Question: at which biaxial strain in its plane does the electron affinity of InS (single layer) reach 4.57 eV, within 0.01 eV? Answered by calculations with PBEsol in GPAW. Restriction: the setting is limited to 0, +0.8, +1.6 and +2.4 %.

First run, at 0 %: 4.48 eV. The starting setting was at one end of the range, and it fell short. Hence only settings on the opposite side are left, and +1.6 % is tried next, giving 4.65 eV. A straight line through the last two runs reaches the target at about +0.85 %. The nearest available setting is +0.8 %, which gives 4.57 eV. This is close enough to the target, and the search ends here after three runs.